## Finding the biaxial strain in the (11-20) plane at which PbSb2O6 (P-31m) reaches a wanted volume per atom

This search targets a volume per atom of 15.35 Å³ (within 0.01 Å³) for PbSb2O6 (P-31m), varying the biaxial strain in the (11-20) plane. All runs use PBE in VASP 6.6.1. Runs can be performed at 0, +0.5, +1 and +1.5 %, but not at any intermediate setting.

Starting at 0 %, we obtain 15.25 Å³. The result so far is too low. Since stretching a crystal usually gives it more volume, we move to +1 %, which gives 15.44 Å³. A straight line through the last two runs reaches the target at about +0.53 %. The nearest available setting, +0.5 %, gives 15.35 Å³. This lies within the tolerance, which completes the search.